The task is to find the pressure at which SiO2 (rutile) has a band gap of 6.45 eV. A result within 0.01 eV counts. We use r2SCAN in the unnamed code. The answer must come from the settings we can actually run. Those are -2, -1, 0, 3, 15, 30, 50, 75 and 100 GPa, and only those.

We start at 0 GPa. The result is 6.53 eV. We are too high, and one point says nothing about the slope. Next we run at -2 GPa, and get 6.42 eV. Draw a straight line through the last two runs. It reaches the target at about -1.5 GPa. The nearest available setting is -1 GPa. It gives 6.47 eV. Neither -2 GPa nor -1 GPa works. They are neighbouring settings, and the target of 6.45 eV lies between their results, but outside the tolerance of each. The best we can offer is -1 GPa, with 6.47 eV. A straight line between the two points crosses the target at about -1.4 GPa.